The aim is to identify, from 15 crystals of space group P3m1, a crystal whose minimum direct gap equals 3.7 eV with a tolerance of 0.1 eV. Candidates are calculated one after another with LDA in GPAW 26.7.0. The table below gives the formation energy of each candidate, taken from previous calculations.

\begin{tabular}{lr}
\hline
candidate & formation energy (eV/atom) \\
\hline
CaZrO3 & -3.587 \\
GaB2As2P & -0.043 \\
YScAlN3 & -1.839 \\
HfSeS & -1.519 \\
MgZn2SeS2 & -1.014 \\
Ga4TeSeS2 & -0.530 \\
TiSi3C4 & -0.149 \\
Mg2Zn2SeS3 & -1.137 \\
Al2BAs3 & -0.114 \\
AlGaInAs3 & -0.311 \\
MgZnCd2Se4 & -0.729 \\
MgZn3S4 & -1.049 \\
HfPI & -0.957 \\
Mg5HgTe6 & -0.724 \\
MgBeHgS3 & -0.879 \\
\hline
\end{tabular}

Earlier results for crystals of space group P3m1 indicate that those with a higher formation energy mostly have a smaller minimum direct gap, and this trend guides the choice of candidates.

1. We begin with Ga4TeSeS2, for which the minimum direct gap is 0.3 eV.
2. With the value too low, a lower formation energy is sought, and CaZrO3 (-3.587 eV/atom) is selected. It returns 3.6 eV.

This crystal therefore meets the criterion of 3.7 eV, and the search concludes after two runs.